**Locating, among crystals that contain tin, a crystal of given minimum direct gap**

Among 9 crystals that contain tin, I looked for one with a minimum direct gap of 0.54 eV within 0.10 eV, calculating the minimum direct gap with PBEsol in GPAW for one candidate at a time. The crystal structures were relaxed beforehand with PBE.

For all candidates the mean atomic mass is available beforehand. I list it in the following table.

| candidate | mean atomic mass (u) |
|---|---|
| Sr2ZrSnO6 (I4/m) | 48.12 |
| Si2SnCO8 (P3) | 26.24 |
| HfSn3O8 (C2/m) | 55.22 |
| SrSnBi2O6 (R32) | 72.03 |
| Ti3SnO8 (P3m1) | 32.53 |
| Si7SnC8 (Pm) | 25.71 |
| SnS2 (Fd-3m) | 60.94 |
| SnO2 (rutile) | 50.24 |
| TiZn2SnO6 (C2/m) | 39.33 |

For crystals that contain tin, previous results indicate that the minimum direct gap is mostly smaller when the mean atomic mass is higher. This guided my selection. I started the search with TiZn2SnO6, whose minimum direct gap came out as 2.05 eV. With the result too high, I selected SnS2, which has a higher mean atomic mass of 60.94 u. It yielded 1.18 eV. Since the result is above the target, the next candidate was SrSnBi2O6, with a higher mean atomic mass of 72.03 u. This gave 0.62 eV. This agrees with 0.54 eV within the tolerance, so no further candidates needed to be examined.